A minimum direct gap of 0.389 eV, within 0.020 eV, is the target for a search among 10 crystals that contain antimony. Each candidate is calculated in turn with r2SCAN in GPAW. The geometries used here were obtained from an earlier relaxation with rev-vdW-DF2.

Known values of mean atomic mass for all candidates are given in the following table.

```
candidate    structure  mean atomic mass (u)
GeBi2Sb2Te7      P-3m1                   136
Sc2GeSb2Te7      P-3m1                   108
Ge2BiSbTe5        P3m1                   124
AlGe2SbSe5        P3m1                    77
AlGe2SbS5         P3m1                    50
GeBiSb3S7         P3m1                    73
Sc2GeSb2S7       P-3m1                    53
B6SbN5             R32                    21
GeBiSb3Te7        P3m1                   128
Ge2BiSb3Te8         Pm                   124
```

Earlier results for crystals that contain antimony show that those with a higher mean atomic mass mostly have a smaller minimum direct gap. For crystals that contain antimony, this is used to guide the choice.

A value of 0.828 eV is calculated for the first candidate, AlGe2SbS5. With the result too high, Sc2GeSb2Te7 is calculated next, as its mean atomic mass of 108 u is higher. The value obtained is 0.460 eV. As the last value lies above the target, Ge2BiSbTe5, with a higher mean atomic mass of 124 u, follows. It yields 0.397 eV. The crystal sought is thereby found, and no further candidates are examined.